We look for a crystal among 10 crystals that contain germanium with an effective hole mass of 2.00 mₑ. A result within 0.08 mₑ counts. Each candidate is calculated on its own with PBEsol in SIESTA. The structures used here come from an earlier relaxation with r2SCAN.

For each candidate, the minimum direct gap is already known from earlier calculations. The table shows these values.

```
candidate     structure  minimum direct gap (eV)
Mg2GeSnP4           I-4                      1.5
Si4Ge5Sn            I-4                      1.2
Si11Ge               C2                      0.6
Si4GeC5            P3m1                      2.9
NbAlSiGeO8        I-4m2                      3.6
Ti4NiPt3Ge4         R3m                      1.2
Zn2GeSnO6            R3                      2.0
Cd2Ag4GeSnS8         Pm                      0.5
Hf3Si6Ge3N16         P1                      2.9
Hf2SiGeO8          Cmm2                      2.6
```

The choice was guided by earlier results for crystals that contain germanium. In that group, those with a larger minimum direct gap mostly have a larger effective hole mass.

We start with Hf3Si6Ge3N16. The result is 2.18 mₑ. The value is too high, so the next crystal needs a smaller minimum direct gap. We try Hf2SiGeO8 (2.6 eV) and get 2.04 mₑ. It meets the target within the tolerance. The search needed two runs to find this crystal.